At which pressure does the lattice parameter c of SrMgH4 (Cmc2_1) reach 5.300 Å, within 0.020 Å? Calculations with PBE in the unnamed plane-wave code answer this. The search is limited to the settings 0, 2, 4 and 6 GPa, since runs are possible there and nowhere else.

The first setting is 0 GPa, and it gives 5.615 Å.

The current result is too high, and pressure usually shortens the lattice parameters. The search therefore continues with 4 GPa, which gives 5.388 Å.

A straight line through the last two points crosses the target at about 5.6 GPa. Of the available settings, 6 GPa is nearest. It gives 5.291 Å.

This is within the tolerance. The search is complete.